## A set effective electron mass sought among crystals of two elements

The question was which of 11 crystals of two elements came to an effective electron mass of 1.148 mₑ, within 0.040 mₑ. Candidates were calculated one after the other with LDA in SIESTA. Earlier calculations had given the band gap for every candidate. These values are listed below.

```
candidate	band gap (eV)
CO2 (I-4m2)	7.49
In2O3 (Pbcn)	0.93
InF3 (ReO3 type)	3.58
Si3As4 (P-43m)	0.35
Nb2O5 (C2/c)	2.49
MgS (rock salt)	2.56
GaSe (R3m)	0.71
Li3As (P6/mmm)	0.82
SiS2 (CdI2 type)	1.22
Ge3N4 (P31c)	2.40
CdTe (wurtzite)	0.74
```

For crystals of two elements, earlier results showed band gap and effective electron mass rising together: where the band gap was larger, the effective electron mass was mostly larger as well. The candidates were chosen accordingly. A first calculation on CdTe gave an effective electron mass of 0.058 mₑ. The last result was below the target. Next was InF3, chosen for its larger band gap of 3.58 eV, and it gave 0.390 mₑ. Below target, so the search went to CO2, whose band gap of 7.49 eV is larger. Result: 1.152 mₑ. That matched the target of 1.148 mₑ within the tolerance, and the search among crystals stopped here.